Adjusting strain along [100] under uniaxial stress to obtain a given density for GaCuW2O8 (P2)

I want to find the strain along [100] under uniaxial stress at which GaCuW2O8 (P2) has a density of 7.771 g/cm³, within 0.005 g/cm³. For this, I run PET-OMat-S calculations in UPET. The protocol allows runs at -3, -2, -1 and 0 % and at no other settings.

The first run, at 0 %, gives 7.737 g/cm³. So far the value is too low. It is known that stretching a crystal usually lowers its density. I therefore choose -1 % as the next setting and obtain 7.770 g/cm³. This is close enough to 7.771 g/cm³, so no further run is needed.